Finding the biaxial strain in the (0001) plane that gives SiC (P3m1) a target mean nearest-neighbour distance

We look for the biaxial strain in the (0001) plane that brings the mean nearest-neighbour distance of SiC (P3m1) to 1.8945 Å, allowing a deviation of 0.0006 Å. Each run uses PET-MAD-S 1.6 in UPET. Calculations can only be carried out at the following settings: -2.4, -1.2, 0, +1.2 and +2.4 %.

Starting at 0 %, we obtain 1.8861 Å. It is known that stretching a crystal usually moves its atoms apart. Since the value so far is too low, this points the search toward +1.2 %, and that setting gives 1.8943 Å. The search is therefore complete after two runs, with the result within the tolerance.